Here the question is which of 9 crystals of space group Pnma gives an effective electron mass of 1.316 mₑ. A deviation of 0.020 mₑ is allowed. The effective electron mass is calculated candidate by candidate, using r2SCAN in GPAW. The minimum direct gap of every candidate is known from earlier calculations. Here they are.

| candidate | minimum direct gap (eV) |
|---|---|
| NaZnF3 | 4.59 |
| CaTiO3 | 2.84 |
| CaCO3 | 5.48 |
| CaInBr3 | 3.21 |
| BiSI | 2.19 |
| BiSeI | 1.89 |
| MgInBr3 | 2.62 |
| SnS | 1.44 |
| MgSnO3 | 3.04 |

The choice is guided by earlier results. In crystals of space group Pnma, the minimum direct gap and the effective electron mass mostly rise together. A larger minimum direct gap points to a larger effective electron mass.

NaZnF3 is calculated first. The result is 0.497 mₑ.

The result is below the target. A crystal with a larger minimum direct gap is needed. CaCO3 has a minimum direct gap of 5.48 eV, and it gives 1.316 mₑ.

The value lies within the tolerance. The crystal we wanted has been found.